A search for a set formation energy across crystals that contain bismuth

We search 13 crystals that contain bismuth for a formation energy of -1.915 eV/atom within 0.100 eV/atom, running vdW-DF-C09 in SIESTA 5.4.2 on one candidate after another.

The following table gives the volume per atom of the candidates, taken from earlier calculations.

| candidate | structure | volume per atom (Å³) |
|---|---|---|
| Ba2TaBiO6 | P2_1/c | 15.655 |
| KNb2BiO6 | I-42m | 12.958 |
| CoCuSnBi | P3m1 | 18.535 |
| In3Au8Bi | P-6m2 | 19.676 |
| AlBiO3 | R3c | 10.996 |
| Bi2Sb2S3 | R-3m | 27.001 |
| TaPb2BiO6 | Pmna | 15.243 |
| ScFeBi2O6 | R-3 | 12.849 |
| GeBiSbTe4 | I-4m2 | 32.554 |
| LiBiS2 | Amm2 | 22.396 |
| NaTi2BiO6 | P4/mmm | 11.644 |
| Li2BiSbS4 | Pmma | 20.953 |
| Mg10GaBi | C2 | 22.695 |

Among crystals that contain bismuth, those with a larger volume per atom mostly have a higher formation energy, according to earlier results. We use this to choose the next candidate.

1. Starting with CoCuSnBi, we obtain 0.143 eV/atom.
2. The result exceeds the target. We move to a smaller volume per atom and take AlBiO3 (10.996 Å³), which yields -2.346 eV/atom.
3. The linear estimate from the last two results points to a volume per atom near 12.301 Å³. We take ScFeBi2O6 (12.849 Å³), the nearest of those left, and get -1.940 eV/atom.

This crystal meets the target of -1.915 eV/atom, so the search ends after three runs.